### Matching the change in volume per atom of Ta2O5 (Cmmm) to a target through the pressure

At which pressure does the change in volume per atom of Ta2O5 (Cmmm) reach -1.181 %, within 0.090 %? Calculations with r2SCAN in VASP answer this. The possible settings are 1.5, 3, 4.5 and 6 GPa, and no others.

A first calculation at 1.5 GPa yields -0.625 %. With the first run at an extreme setting and its value too high, the search can only continue to one side. 3 GPa gives -1.230 %. That is within tolerance, so no further run is needed. The search took two runs.